# Matching a required effective hole mass within a set of crystals that contain hydrogen

We are looking for an effective hole mass of 1.08 mₑ, within 0.05 mₑ, among 15 crystals that contain hydrogen. The effective hole mass is calculated for one crystal at a time, with r2SCAN in VASP.

Earlier calculations give the minimum direct gap for each candidate, as listed here.

```
candidate	structure	minimum direct gap (eV)
InHO2	Pmn2_1	2.544
LaYH6O6	P-6	4.281
Cs2GeH6	Fm-3m	2.369
SnP2H5CI3	Amm2	1.540
BaAsH	R3m	1.453
K3NaH4	Pmmm	3.467
GaIn3H12	R-3m	2.322
CaGaSnH	P3m1	1.264
CaGaSiH	P3m1	1.553
Ba2H3NO6	P-62m	3.050
RbHO	Cmcm	3.872
SrAlSnH	P3m1	1.490
CsRbH2	P4/mmm	2.494
CaMgHN	I-4m2	2.261
Sc2H2C	I-4m2	1.770
```

This trend holds for crystals that contain hydrogen in earlier results: a larger minimum direct gap mostly comes with a larger effective hole mass. It helps us decide which candidate to try. First up is SnP2H5CI3, with a result of 0.77 mₑ. This is too low, so a crystal with a larger minimum direct gap is chosen next: CaMgHN, with a minimum direct gap of 2.261 eV. It gives 1.02 mₑ. From the last two results, a straight line points to a minimum direct gap of about 2.434 eV. Among those left, CsRbH2 is closest with 2.494 eV. The calculation gives 0.77 mₑ. The value for CsRbH2 went the wrong way. This shows that the minimum direct gap is only a rough guide. Being below the target, the result points to a larger minimum direct gap. For Ba2H3NO6 (minimum direct gap 3.050 eV), the calculation gave 1.39 mₑ. Using a linear estimate through the last two points, we aim for a minimum direct gap of about 2.772 eV. That leads us to InHO2, with 2.544 eV, and the result is 1.12 mₑ. This crystal fits the target, and the search is done.